We search 10 crystals that contain germanium for a minimum direct gap of 1.758 eV, within 0.060 eV, calculating one candidate at a time with PBEsol in SIESTA 5.4.2. For every candidate, the mean atomic mass is known in advance:

| candidate | structure | mean atomic mass (u) |
|---|---|---|
| Ba6GeO8 | Fm-3m | 68.31 |
| MgGeP2 | I-42d | 39.72 |
| Si15Ge | P3m1 | 30.87 |
| ZrGeO3 | cubic perovskite | 42.37 |
| Si2Ge | I-4m2 | 42.93 |
| Li4Hg2SiGeO8 | Pm | 41.10 |
| PtGeO3 | Cc | 63.14 |
| Ge2Sn2Te3Se | Cm | 105.56 |
| Hf2GeN4 | I-42d | 69.38 |
| MgGeO3 | R32 | 28.99 |

Among crystals that contain germanium, a higher mean atomic mass has mostly gone with a smaller minimum direct gap in earlier results, and the search uses this.

We begin with Li4Hg2SiGeO8. Its minimum direct gap comes out as 2.026 eV. The last value is too high. A higher mean atomic mass points to ZrGeO3, at 42.37 u, which gives 1.780 eV. With a value this close to the target of 1.758 eV, this crystal is the answer, found after two runs.